We search for the pressure at which the lattice parameter c of TaNb2N3 (C2/m) reaches 5.3362 Å within 0.0020 Å, computing each run with PET-OMAD-S in UPET 0.3.1. We restrict the calculations to the settings 0, 2.5, 5 and 7.5 GPa, since the setup admits no others.

The first run, at 0 GPa, gives 5.3631 Å. The current value is too high. Since pressure usually shortens the lattice parameters, the search moves to 2.5 GPa, which gives 5.3504 Å.

A linear estimate from the last two runs places the target near 5.3 GPa. We run at 5 GPa, the closest setting available, and obtain 5.3372 Å. This lies within the tolerance, and the search ends after three runs.